At what biaxial strain in the (0001) plane does the density of Se (P3_121) reach 5.300 g/cm³, to within 0.009 g/cm³? This is answered with a series of PBE+D3(BJ) calculations in GPAW. The workflow supports runs at the following settings only: -0.75, 0, +0.75 and +1.5 %.

Starting at 0 % gives a value of 5.420 g/cm³.

Because stretching a crystal usually lowers its density and the current value is too high, the workflow selects +0.75 % as the next setting. It returns 5.355 g/cm³.

The last two runs, joined by a straight line, point to about +1.38 %. Running at the nearest available setting, +1.5 %, gives 5.297 g/cm³.

That is within the tolerance of the target value, and no further runs are needed.